This section seeks the share of P replaced by Sb that brings the density of ZnSnP2 (I-42d) to 5.2 g/cm³, within 0.1 g/cm³. The calculations are done with HSE06 in the unnamed code. Only the settings 0, 25, 50, 75 and 100 % were available for the runs.

Starting at 75 %, the calculation gives 5.4 g/cm³.

The value is too high. Which way to move is not yet known from one run, so 100 % is tried next and gives 5.6 g/cm³.

Linear estimation from the last two runs gives about 50 %. Of the available settings, 50 % lies nearest, and it yields 5.2 g/cm³.

With this value inside the tolerance, the search is complete after three runs.